The search concerns which of 12 films with (11-20) faces that contain chlorine has an ionisation energy of 6.03 eV to within 0.10 eV. Candidates are evaluated one by one using PBEsol in GPAW. Earlier calculations provide the band gap of every candidate, and these values are collected below.

```
candidate         crystal structure                    film  band gap (eV)
Na3YCl6(11-20)                  R-3                   7.0 Å           4.69
Mg2PCl(11-20)                 P-6m2                   9.0 Å           1.75
LiCuBrCl(11-20)                P3m1                   3.9 Å           2.52
Cd4SbPCl2(11-20)                  –  9 Å, Sb at the surface           0.74
GeSnPCl(11-20)                  R3m                   5.9 Å           0.35
SrClF(11-20)               P6_3/mmc                   4.1 Å           5.65
CsNiCl3(11-20)             P6_3/mmc                  10.6 Å           0.37
Cd2AsCl(11-20)                 P3m1                   4.4 Å           1.74
RbKCl2(11-20)                  R-3m                   4.5 Å           4.62
Li4PCl(11-20)                  R-3m                   6.3 Å           1.20
Cd2PCl(11-20)                   R3m                   8.6 Å           1.01
Ba2PCl(11-20)                  R-3m                   4.6 Å           1.35
```

Earlier results for films with (11-20) faces that contain chlorine show that a larger band gap mostly goes with a higher ionisation energy, and this trend is used to guide the choice of candidates.

For Cd4SbPCl2(11-20), chosen as the starting candidate, the ionisation energy is found to be 5.05 eV.

The value falls short of the target, so a candidate with a larger band gap is chosen. For LiCuBrCl(11-20) (2.52 eV), 5.15 eV is obtained.

A larger band gap is sought next because the value is too low, and RbKCl2(11-20), with a band gap of 4.62 eV, gives 5.98 eV.

This crystal is therefore the one sought, and the search was ended after three runs.